Determination of the share of Ge replaced by Si at which GeSeS (Pc) attains a prescribed lattice parameter b

For GeSeS (Pc), the share of Ge replaced by Si is sought at which the lattice parameter b equals 7.5874 Å within a tolerance of 0.0100 Å. The calculations are done with PET-OMAD-S+D3(BJ) in UPET. A run may be performed at each of the settings 0, 25, 50, 75 and 100 %, but at no other setting.

At 0 %, the first calculation yields 7.5089 Å. The first run, at the extreme setting, gave a value that was too low, which leaves only one direction open. The run at 25 % comes next and yields 7.5372 Å. The straight line through the two most recent results meets the target at roughly 69 %. At 75 %, the nearest setting available, the result is 7.5649 Å. The change was in the right direction but too small. Moving further, to 100 %, gives 7.6131 Å. The target of 7.5874 Å lies between the results for 75 % and 100 %, which are neighbouring settings, but neither result is within the tolerance. The closer of the two is 75 %, with 7.5649 Å. A straight line between the two results reaches the target at about 87 %.